We sought the biaxial strain in the (0001) plane at which the strain normal to the plane of AlCuAsCl (R3m) reaches 2.0 % to within 0.2 %, using vdW-DF-cx calculations in SIESTA. Runs are available at -2.4, -1.2, +1.2 and +2.4 % and at no other settings.

The search started at +2.4 %, where the value obtained was -1.7 %.

The value obtained so far was too low. Since a crystal that is stretched in a plane usually gets thinner across it, the next run used +1.2 %, which gave -0.9 %.

A linear estimate based on the last two runs places the target near -3.2 %. We therefore calculated at -2.4 %, the closest available setting, and obtained 1.9 %.

The result is within the tolerance, and no further runs were needed. In total the search took three runs.